**Pressure required for a target lattice parameter c in Ba2SnPbO6 (P4/mmm)**

Ba2SnPbO6 (P4/mmm): the pressure is sought at which the lattice parameter c equals 8.2672 Å within 0.0100 Å. Runs use PBEsol in VASP 6.6.1. Runs are available only at 0, 4, 8 and 12 GPa.

Run 1 at 0 GPa yields 8.4175 Å. The value is too high. Since pressure usually shortens the lattice parameters, the next setting is 8 GPa, which gives 8.2671 Å. The target is 8.2672 Å, and this result is within tolerance. The search ends after two runs. By interpolation, the value 8.2672 Å is reached at about 7.99 GPa.